The question is which thickness of a film with (110) faces brings the mean nearest-neighbour distance of LiPb (CsCl type) to 3.0613 Å within 0.0007 Å. It is answered by runs with PET-OMat-S in UPET. Results can be obtained at 7.6, 12.6, 17.6 and 22.7 Å only.

At 17.6 Å, the first calculation gives 3.0715 Å. The result is too high, and one run cannot show the direction. So the next run is at 22.7 Å, which gives 3.0748 Å. The step went the wrong way. Next is 12.6 Å, on the opposite side. It gives 3.0711 Å. That moved toward the target but stopped short. A run further on, at 7.6 Å, gives 3.0617 Å. The result is close enough to the target. No further runs are needed.